**Setting the band gap of YSc2Al2N5 (R3m) by variation of biaxial strain in the (0001) plane**

A search was made for the biaxial strain in the (0001) plane that brought the band gap of YSc2Al2N5 (R3m) to 0.538 eV, within 0.005 eV, using calculations with r2SCAN in VASP. Runs were possible only at the following settings: -3, -2, -1 and 0 %.

The first run, at −2 %, gave 0.503 eV. The value was below the target. To establish the direction of change, a second run was made at −3 %, and it gave 0.460 eV. Drawing a straight line through the two most recent results gave an estimate of about −1.2 %. At −1 %, the nearest setting available, the value was 0.536 eV. This met the target of 0.538 eV within the tolerance, and no further runs were made.